Finding a crystal with a chosen bulk modulus among crystals that contain arsenic

Among 10 crystals that contain arsenic, I looked for one with a bulk modulus of 163 GPa, within 5 GPa. I calculated the bulk modulus with PBEsol in the unnamed code, one candidate at a time. Each candidate's volume per atom is known from earlier calculations and is given in the following table.

| candidate | structure | volume per atom (Å³) |
|---|---|---|
| CdAs2 | I4_122 | 24.577 |
| Mn3As | Pm-3n | 11.239 |
| Sc3GaAs4 | P3m1 | 24.320 |
| Al2Ga2InAs5 | Imm2 | 23.765 |
| GaIn2As2P | I-4m2 | 25.349 |
| Nb2AsP | P-6m2 | 16.336 |
| In5SbAsP3 | R3m | 27.672 |
| AlGa5BiAs5 | P3m1 | 24.094 |
| Ga8As4P3N | R3m | 20.091 |
| Ga3SbAs2 | Imm2 | 24.515 |

In my earlier results for crystals that contain arsenic, those with a larger volume per atom mostly have a lower bulk modulus. I used this to guide the choice, but only within crystals that contain arsenic.

For the first candidate, CdAs2, I obtained 45 GPa. That is too low, so I moved to a crystal with a smaller volume per atom: Mn3As, at 11.239 Å³. It gave 209 GPa. Following a straight line through the last two results leads to a volume per atom of about 14.980 Å³. I ran Nb2AsP, the nearest remaining candidate at 16.336 Å³, and obtained 186 GPa. A straight line through the last two results puts the target at a volume per atom of about 21.433 Å³. Of the candidates left, Ga8As4P3N comes nearest with 20.091 Å³, and it gave 80 GPa. The search ended with no crystal found. From the rule I followed and the values collected so far, I expected the volume per atom of the wanted crystal to fall between 16.336 Å³ and 20.091 Å³. No candidate left untried has a volume per atom in that interval. Of the crystals I did compute, Nb2AsP came closest, with 186 GPa.